This section searches for the biaxial strain in the (0001) plane that brings the mean nearest-neighbour distance of Zn3CdTe4 (P3m1) to 2.638 Å, to within 0.003 Å, using PBEsol calculations in VASP. Only the settings -2.4, -1.2, 0, +1.2 and +2.4 % are available for runs.

A first run is made at 0 %. It gives 2.651 Å. Here the value is too high, and stretching a crystal usually moves its atoms apart. This points to -1.2 % as the next setting, which yields 2.643 Å. A linear estimate from the last two results places the target near -1.9 %, so the next run is at -2.4 %, the closest setting. It gives 2.630 Å. Between -2.4 % and -1.2 %, two neighbouring settings, the result passes the target of 2.638 Å, yet neither run lands within the tolerance. The best available setting is -1.2 %, which gives 2.643 Å. Joining the two results with a straight line suggests about -1.7 %.